Calculations with GFN1-xTB in tblite are used to locate the biaxial strain in the (010) plane at which the minimum optical phonon frequency of BN (Fmm2) equals 658.5 cm⁻¹ to within 1.0 cm⁻¹. Runs are available only at 0, +1.5, +3 and +4.5 %.

The search starts at +1.5 %, where the value is 649.2 cm⁻¹. Below target. A second point at +3 % is needed to see the direction and gives 657.9 cm⁻¹. The search is complete after two runs, since this value is within the tolerance.